Dependence of the minimum optical phonon frequency of PbO (Pmn2_1) on biaxial strain in the (010) plane

At which biaxial strain in the (010) plane does the minimum optical phonon frequency of PbO (Pmn2_1) come to 45.1 cm⁻¹, within 0.5 cm⁻¹? This is determined from rev-vdW-DF2 calculations carried out in VASP. Calculations can be carried out only at -1.6, -0.8, 0, +0.8 and +1.6 %.

A first calculation at 0 % gives 51.4 cm⁻¹. This is too high, and a single run does not show in which direction to move. A second run is therefore made at +0.8 %, giving 53.6 cm⁻¹. Linear estimation from the last two results places the target near -2.29 %. The closest setting available is -1.6 %, where the value is 45.4 cm⁻¹. The target, 45.1 cm⁻¹, is thus reached within the tolerance after three runs.